# Determination of the share of Mo replaced by Pb that gives TaMo5 (Cmmm) the required lattice parameter a

The question addressed here is which share of Mo replaced by Pb gives TaMo5 (Cmmm) a lattice parameter a of 4.657 Å, with a tolerance of 0.008 Å. The answer is obtained from PET-MAD-S 1.6 calculations in UPET. Runs can be carried out at 0, 5, 10 and 20 % only.

Starting at 10 %, the value obtained is 4.596 Å.

As the value is too low and its dependence on the setting is not yet known, the next run is made at 5 %, with the result 4.533 Å.

Since the previous step led away from the target, the setting is moved to the other side, to 20 %, where the result is 4.655 Å.

This result is within the tolerance, and the search ends after three runs.